The aim is to find, among 12 crystals that contain arsenic, a crystal whose minimum direct gap is 1.023 eV to within 0.070 eV. Each candidate is calculated in turn with SCAN using GPAW. These calculations start from structures that had already been relaxed with PBE. The mean atomic mass is already known for every candidate and is listed below.

| candidate | structure | mean atomic mass (u) |
|---|---|---|
| Al3Ga3AsP5 | P1 | 43.3 |
| Al2AsP | R3m | 40.0 |
| K4Na4SiGe3As8 | C2 | 54.7 |
| CaMgAsBr | Pmm2 | 54.8 |
| Al3As2P | P3m1 | 43.6 |
| Ga2AsP | R3m | 61.3 |
| SrMg2As2 | P-3m1 | 57.2 |
| Ga3As2P | P3m1 | 65.0 |
| RbAsF6 | R-3 | 34.3 |
| AlGa2As3 | P3m1 | 65.2 |
| Al2SbAs | P-4m2 | 62.7 |
| Ga4InAs5 | Imm2 | 76.8 |

The choice of candidates is guided by earlier results for crystals that contain arsenic, in which a higher mean atomic mass has mostly gone together with a smaller minimum direct gap.

The search begins with Al2AsP, for which the minimum direct gap is 2.605 eV. Being too high, this calls for a candidate with a mean atomic mass that is higher. K4Na4SiGe3As8, at 54.7 u, gives 0.992 eV. So K4Na4SiGe3As8 is the answer, giving 0.992 eV, and the search needed two runs.